Choice of share of La replaced by Y for a target density in La2TaNbO8 (C2)

The task in this entry is to find the share of La replaced by Y at which the density of La2TaNbO8 (C2) comes to 6.79 g/cm³, with a tolerance of 0.01 g/cm³. I use r2SCAN in VASP 6.6.1. The available settings are limited to 0, 25, 50, 75 and 100 %. No other settings can be run.

The run at 75 % comes first and gives 6.60 g/cm³.

Too low. To find the direction I need a second point, and at 25 % I obtain 6.73 g/cm³.

A straight line through the last two runs reaches the target at about 2 %. The nearest setting available is 0 %, which gives 6.79 g/cm³.

This is within the tolerance, so I stop here.

All runs mentioned above appear in the following table in the order of their making.

| share replaced (%) | density (g/cm³) |
|---|---|
| 75 | 6.60 |
| 25 | 6.73 |
| 0 | 6.79 |